Which of the crystals that contain silicon has the wanted estimated Vickers hardness

I looked for an estimated Vickers hardness of 2.8 GPa, within 0.2 GPa, among 10 crystals that contain silicon. Each candidate was calculated in turn, using MACE-MPA-0 in MACE. The table lists the bulk modulus of every candidate. These values come from earlier calculations.

| candidate | bulk modulus (GPa) |
|---|---|
| Si5Ge4Sn3 (P31m) | 66 |
| Si9Ge (R3m) | 84 |
| Si3Ge3N8 (C2) | 210 |
| SiSn (Imm2) | 56 |
| Si8Ge3C5 (I-4m2) | 133 |
| Si10GeSn (Pm) | 80 |
| Si3Sn5 (P3m1) | 53 |
| Si5Ge2C3 (Cm) | 130 |
| Si9C (R3m) | 88 |
| Si2Ge3Sn (Cm) | 63 |

For crystals that contain silicon, earlier results show a clear trend. A higher bulk modulus usually means a higher estimated Vickers hardness. So I picked candidates with that in mind. First up was Si5Ge2C3. The result was 8.8 GPa. That is too high, so I picked a crystal with a lower bulk modulus: Si2Ge3Sn, at 63 GPa. It gave 4.5 GPa. The result was above the target. So I went to a lower bulk modulus and chose Si3Sn5 (53 GPa). That gave 2.5 GPa. From the last two results, a linear estimate suggests a bulk modulus of about 54 GPa. So I ran SiSn, whose bulk modulus of 56 GPa is closest. That gave 2.7 GPa. That matches 2.8 GPa within the tolerance. This is the one. It took four runs.